## Searching crystals that contain nitrogen for a given minimum direct gap

Which of these 14 crystals that contain nitrogen has a minimum direct gap of 4.148 eV, within 0.200 eV? Each candidate is calculated in turn, with r2SCAN+D4 in the unnamed code. Earlier calculations give the volume per atom of each candidate:

\begin{tabular}{lrr}
\hline
candidate & structure & volume per atom (Å³) \\
\hline
Al3BN4 & P-43m & 9.156 \\
MgBe2N2 & P-3m1 & 7.499 \\
B2PN & Amm2 & 12.621 \\
HC4BrN & P-1 & 13.575 \\
CaMg2N2 & P-3m1 & 12.965 \\
Si3N4 & P6\_3/m & 10.334 \\
H4C9N2O & C2/m & 9.642 \\
Ga5InN6 & P3m1 & 11.921 \\
BN & wurtzite & 5.862 \\
H4CSN2 & P2\_1/c & 11.575 \\
H3Se2C4NO & P-1 & 13.179 \\
H2C4SN & P2\_1/c & 11.589 \\
AlN & P6\_3/mmc & 9.629 \\
Li4HN & I4\_1/a & 9.458 \\
\hline
\end{tabular}

Earlier data on crystals that contain nitrogen help here. Those with a larger volume per atom tend to have a smaller minimum direct gap. So the volume per atom points to the next candidate. The search begins with B2PN, whose minimum direct gap is 1.409 eV. The result is below the target. So the next pick is H4C9N2O, with a smaller volume per atom of 9.642 Å³. It gives 1.786 eV. The value falls short. The choice moves to a smaller volume per atom: MgBe2N2, at 7.499 Å³. It gives 5.946 eV. Linear estimate from the last two results: a volume per atom of about 8.425 Å³. The nearest remaining candidate is Al3BN4 (9.156 Å³). Result: 3.977 eV. The result is within the tolerance. The search ends with this crystal.